The aim is to find, among 8 crystals that contain sulfur, one with a maximum atomic spin moment of 0.32 μB, within 0.02 μB. Candidates are calculated one after the other with PBE in VASP 6.6.1. All calculations start from structures relaxed earlier with PBE+D3(BJ).

Each candidate has a density of states near the Fermi level from earlier calculations. These are listed below.

```
candidate	DOS within 0.2 eV of the Fermi level (states/eV per atom)
VSn2S6 (P-3m1)	0.298
ZrVS4 (P-6m2)	0.326
VSnSeS3 (P3m1)	0.539
VBiS4 (P-6m2)	0.686
TaReSe2S2 (P3m1)	0.731
TaReSe2S2 (P-6m2)	0.674
VMoSeS3 (P3m1)	0.336
VWSeS3 (P3m1)	0.343
```

The search is guided by earlier results for crystals that contain sulfur, in which a higher density of states near the Fermi level mostly came with a smaller maximum atomic spin moment. First, VMoSeS3 is calculated. Result: 0.72 μB. This is too high, so the next candidate has a higher density of states near the Fermi level: VSnSeS3, with 0.539 states/eV per atom. It gives 0.33 μB. This matches 0.32 μB within the tolerance. The search ends here.